## Searching over the pressure for a wanted mean nearest-neighbour distance of Ge2SnTe3 (P4/mmm)

We vary the pressure for Ge2SnTe3 (P4/mmm). The goal is a mean nearest-neighbour distance of 3.0109 Å, within 0.0060 Å. The calculations use r2SCAN in VASP. Only a fixed set of settings is available. These are 0, 2, 4, 6 and 8 GPa.

A first run at 2 GPa gives 2.9747 Å.

So far the result is too low. Since pressure usually brings the atoms closer together, we move to 0 GPa. The result is 3.0090 Å.

This value is close enough to the target. No further runs are needed.